## Screening crystals that contain nickel by volume per atom

Goal: a volume per atom of 8.7 Å³, within 0.4 Å³, among 14 crystals that contain nickel. The volume per atom comes from PBE+U calculations in VASP, one candidate at a time. For all candidates the mean atomic mass is known in advance:

```
candidate,mean atomic mass (u)
Eu4Dy7In9Ni4 (Cmmm),126
MnNi2SeO6 (R3),35
SrYNi2O5 (P4/mmm),42
CsNa7Ni2O6 (C2/m),32
Li2NiO2F (C2/m),21
BaGa2Ni2O7 (C2/c),42
VNi2P2O9 (I4cm),27
BaCr2Ni2O8 (P1),37
Eu3Al4Ni4 (I-43m),73
Ni2Cu2O3 (Fddd),42
RbInNi2F10 (Pmma),36
LiMnNiO4 (Imma),26
BaNi2AgF7 (Imma),45
LuNi2F8 (I-42m),40
```

For crystals that contain nickel, those whose mean atomic mass is higher have mostly had a volume per atom that is larger as well, according to earlier results. That guides which candidate comes next. The first candidate is MnNi2SeO6, and its volume per atom comes out as 10.5 Å³. That is too high, so the next candidate should have a lower mean atomic mass: LiMnNiO4, with 26 u. It gives 10.0 Å³. Too high, so I pick Li2NiO2F, whose mean atomic mass is lower at 21 u. Its result is 8.5 Å³. With this, the crystal that meets the target of 8.7 Å³ is found, and the search ends.